Which of 12 crystals of space group Pmm2 has a minimum direct gap of 1.214 eV, to within 0.040 eV? To answer this, candidates are calculated one after another with PBEsol, using FLEUR MaX-R8.1. All calculations start from structures that had previously been relaxed with PBE. Each candidate's mean atomic mass, known beforehand, is given in the following table.

```
candidate,mean atomic mass (u)
Pb4Te2SeS,149
BaSn2PbO6,68
Pb2SeS,131
Sc3GaN4,33
MgZn3Te4,91
MgHgTeSe,108
BaHf2SnO6,71
CaCdAsBr,77
MgZn3Se4,67
SnPbTe2,145
ZnCdTeSe,96
Al4SbAs2P,51
```

Among crystals of space group Pmm2, earlier results indicate that a higher mean atomic mass mostly goes with a smaller minimum direct gap. The selection of candidates is guided accordingly.

The search started from Al4SbAs2P, for which the calculated minimum direct gap is 0.741 eV. As the value is too low, the search moved to a lower mean atomic mass, taking Sc3GaN4 (33 u). The outcome was 1.252 eV. As this agrees with the target of 1.214 eV, the crystal in question is the one sought, found after two runs.